# Search over strain along [010] under uniaxial stress for a given minimum direct gap in Al7GaP8 (Pm)

Calculations with optB88-vdW in VASP 6.6.1 serve to determine the strain along [010] under uniaxial stress at which Al7GaP8 (Pm) reaches a minimum direct gap of 2.038 eV, within 0.020 eV. The crystal structures had been relaxed with r2SCAN before these calculations. Calculations can be carried out only at the following settings: -2, -1, 0, +1 and +2 %.

Starting at 0 %, the result is 1.911 eV. A second run at +1 % is needed, as the value is too low and one point does not show the direction. It gives 1.771 eV. From a linear estimate through the last two runs, the target lies near -0.9 %. The run at -1 %, the closest available, gives 1.974 eV. A straight line through the last two runs reaches the target at about -1.6 %. The nearest available setting is -2 %, which gives 2.029 eV. That result lies within the tolerance, so the search stops here after four runs.